Runs with PBE in SIESTA are used to find the biaxial strain in the (0001) plane that brings the density of Mg4Zn3O7 (R3m) to 4.797 g/cm³, within 0.005 g/cm³. The choice is limited to -0.5, 0, +0.5 and +1 %, since runs are possible only there.

At +0.5 %, the first run gives 4.829 g/cm³. +1 % comes next and gives 4.795 g/cm³. It was chosen because the value so far is too high and stretching a crystal usually lowers its density. That lies close enough to the target of 4.797 g/cm³, and the search stops here. Between the runs, exactly 4.797 g/cm³ corresponds to about +0.971 %.